Which of 11 crystals of space group I-4m2 has a mean nearest-neighbour distance of 3.070 Å, within 0.040 Å? We calculate the mean nearest-neighbour distance one candidate at a time with r2SCAN in the unnamed code. For each candidate we already know the mean atomic mass, as listed below.

\begin{tabular}{lr}
\hline
candidate & mean atomic mass (u) \\
\hline
GeSb2Te4 & 118.1 \\
GeSb2S4 & 63.5 \\
GeSb2Se4 & 90.3 \\
Al3AsN2 & 30.6 \\
ScGeBiTe4 & 119.6 \\
In3SbP2 & 88.0 \\
SnPb & 163.0 \\
In3AsN2 & 74.6 \\
ZnBeTeSe & 70.2 \\
GeBi2Te4 & 143.0 \\
ReMoB2 & 75.9 \\
\hline
\end{tabular}

Earlier results for crystals of space group I-4m2 suggest a rule of thumb. If the mean atomic mass is higher, the mean nearest-neighbour distance is mostly larger as well, and this steers the search. We start with GeSb2Te4, which gives 3.009 Å. We need a higher result, so we take ScGeBiTe4, with a higher mean atomic mass of 119.6 u. The calculation gives 2.940 Å. Contrary to the rule of thumb, the value for ScGeBiTe4 lies further off, so the mean atomic mass is not the whole story. We need a higher result, so we take GeBi2Te4, with a higher mean atomic mass of 143.0 u. The calculation gives 3.046 Å. This is the crystal we look for, and no further candidates are needed.